**Selection by band gap from crystals of three elements**

For 12 crystals of three elements I look for a band gap of 1.59 eV, allowing 0.10 eV. The band gap is calculated in Quantum ESPRESSO with PBE+D3(BJ), one candidate after another. Before these calculations I relaxed the crystal structures with a different method, PBEsol. For every candidate I already have the mean atomic mass, as the following table shows.

| candidate | mean atomic mass (u) |
|---|---|
| KCuO2 (Cmcm) | 34 |
| Cs4SnS4 (P-43m) | 87 |
| Cd3HgS4 (P3m1) | 83 |
| In3Ag5S4 (Cm) | 84 |
| MgZn3O4 (Imm2) | 36 |
| Si3SnO8 (C2) | 28 |
| La2AlAs3 (P-6m2) | 88 |
| RbLiAu2 (P4/mmm) | 122 |
| Cd5Se2S3 (R3m) | 82 |
| Hg6Se5S (P3m1) | 136 |
| Zn8Se3S5 (P3m1) | 58 |
| Cd2HgSe3 (I-4m2) | 110 |

I choose candidates with the help of earlier results for crystals of three elements: in these, the mean atomic mass and the band gap mostly move in opposite directions, so a higher mean atomic mass points to a smaller band gap.

1. A first calculation, for Cd2HgSe3, gives a band gap of 0.00 eV.
2. The value falls short of the target. Next comes Zn8Se3S5, with a lower mean atomic mass of 58 u, and it gives 1.58 eV.

The search is complete after two runs, since this is the crystal sought.